**Searching crystals that contain sulfur for a target elastic constant C33**

Which of 13 crystals that contain sulfur has an elastic constant C33 of 74.4 GPa, within 2.0 GPa? The elastic constant C33 is calculated with Stillinger-Weber in LAMMPS 22 Jul 2025, one candidate at a time.

The following table collects the mean nearest-neighbour distance of the candidates from earlier calculations.

\begin{tabular}{lrr}
\hline
candidate & structure & mean nearest-neighbour distance (Å) \\
\hline
Zn2Cd2Te2SeS & P3m1 & 2.510 \\
Cd8TeSe4S3 & R3m & 2.577 \\
Zn3Se2S & I-4m2 & 2.410 \\
Hg6Te3Se2S & P3m1 & 2.652 \\
Cd3Hg2SeS4 & I-4m2 & 2.542 \\
Zn5CdTeS5 & P3m1 & 2.391 \\
Hg3TeS2 & I-4m2 & 2.586 \\
Zn5HgSe3S3 & P3m1 & 2.409 \\
ZnS & R3m & 2.341 \\
Cd8Te3Se4S & R3m & 2.630 \\
Zn4CdSe4S & R3m & 2.442 \\
Hg6TeS5 & P31m & 2.555 \\
Cd4TeS3 & P-4m2 & 2.571 \\
\hline
\end{tabular}

Earlier data on crystals that contain sulfur show a tendency that helps here. Those with a larger mean nearest-neighbour distance mostly have a lower elastic constant C33, and the next candidate is chosen accordingly.

The first calculation, for Cd3Hg2SeS4, gives an elastic constant C33 of 95.7 GPa. Since the result lies above the target, we turn to a crystal with a larger mean nearest-neighbour distance. This is Hg6Te3Se2S, at 2.652 Å, and it gives 75.8 GPa. This crystal meets the target of 74.4 GPa, and the search stops after two runs.